## On the volume per atom of crystals of space group Cm and the search for a target value

Among 11 crystals of space group Cm, we seek one with a volume per atom of 29.8 Å³ within 0.7 Å³. The volume per atom is calculated for one candidate at a time with PBEsol in GPAW 26.7.0. For every candidate, the mean atomic mass is available beforehand and is summarized in the table.

| candidate | mean atomic mass (u) |
|---|---|
| TiSiN2O | 24 |
| ScTa2InO8 | 54 |
| Ge2Sn3 | 100 |
| Ta2Nb4AsP5 | 80 |
| Si3GeSn2 | 66 |
| Al5SbAs3P | 51 |
| Cs4Si2As3P | 84 |
| TaVSi2Ge2 | 72 |
| ZnSiO3 | 28 |
| NaLiMn3Te4 | 78 |
| Si8GeSn3 | 54 |

Within crystals of space group Cm, a higher mean atomic mass has mostly been found together with a larger volume per atom in previous results, and this observation informs which candidate is examined next. The first candidate is Ta2Nb4AsP5, with a calculated volume per atom of 15.8 Å³. The value lies below the target. The next candidate, Ge2Sn3, has a higher mean atomic mass of 100 u and gives 29.8 Å³. This identifies the crystal sought, and no further candidates need to be examined.